The task is to determine the pressure that brings the volume per atom of InBSbN (Cm) to 17.76 Å³ within 0.05 Å³. All runs use PBE+D3(BJ) in VASP 6.6.1. The accessible settings are limited to 0, 0.5, 1 and 1.5 GPa.

Starting at 0 GPa, the calculation gives 18.17 Å³. The current value is too high. Since pressure lowers the volume per atom, the next run uses 0.5 GPa. It gives 17.86 Å³. The result moved toward the target but did not reach it, so the search continues to 1 GPa, which gives 17.61 Å³. The results for the adjacent settings 0.5 GPa and 1 GPa enclose 17.76 Å³, yet each lies outside the tolerance. The closest result belongs to 0.5 GPa and amounts to 17.86 Å³. Joining the two results by a straight line gives an estimate of about 0.70 GPa for the target.